The search covers 11 crystals of space group P4/mmm that contain palladium. The goal is a maximum atomic spin moment of 2.08 μB within 0.08 μB, calculated for each candidate in turn with WC in FLEUR. All calculations use geometries relaxed beforehand with PBEsol. Previous calculations supply the density of states near the Fermi level of all candidates, listed below.

```
candidate  DOS within 0.2 eV of the Fermi level (states/eV per atom)
FeNiPd2                                                         0.80
CoNi6Pd                                                         1.36
MnFePd6                                                         0.73
FeCo2Pd                                                         0.91
FePd                                                            0.64
CoPd                                                            1.21
MnPd                                                            0.44
Fe6PdPt                                                         1.13
Fe6NiPd                                                         1.04
Mn2Pd5Pt                                                        1.07
Fe2PdRu                                                         1.57
```

For crystals of space group P4/mmm that contain palladium, previous calculations show that density of states near the Fermi level and maximum atomic spin moment mostly move in opposite directions. A higher density of states near the Fermi level thus points to a smaller maximum atomic spin moment, and we choose accordingly. First you compute FeNiPd2 and get 3.17 μB. Too high, so you choose CoPd, whose density of states near the Fermi level is higher at 1.21 states/eV per atom. The calculation gives 1.91 μB. The last two points suggest, on a straight line, a density of states near the Fermi level of roughly 1.15 states/eV per atom. Among the remaining crystals Fe6PdPt is closest, at 1.13 states/eV per atom. Its result is 2.64 μB. The search ends here without a match. The results so far and the rule that guides the search place the density of states near the Fermi level of the wanted crystal between 1.13 states/eV per atom and 1.21 states/eV per atom, but none of the untried candidates lies in that range. The closest result is that of CoPd, at 1.91 μB.